For ZnSe (zinc blende), the goal is a density of 5.10 g/cm³ within 0.01 g/cm³, and the biaxial strain in the (111) plane that gives it is sought through PBE+D3(BJ) calculations in GPAW 26.7.0. Runs are possible at 0, +1, +2 and +3 % only, so the answer has to be one of these settings.

The first run, at 0 %, gives 5.32 g/cm³. It is known that stretching a crystal usually lowers its density. With the current value too high, this points to +1 %, and the result there is 5.24 g/cm³. Linear estimation from the last two runs gives about +2.8 %. At +3 %, the closest setting available, the result is 5.11 g/cm³. With this value inside the tolerance, the search stops after three runs.